Aim of this experiment: find the pressure that brings the volume per atom of Nb (bcc) to 17.101 Å³ (tolerance 0.030 Å³). Method: PBEsol, as implemented in Quantum ESPRESSO. No settings other than 0, 2, 4 and 6 GPa can be used for a run.

The starting point is 0 GPa, with a result of 17.450 Å³. Known from physics: pressure lowers the volume per atom. With the current value too high, the search moves to 4 GPa and obtains 17.083 Å³. The target is reached within the tolerance after two runs, and the search is complete.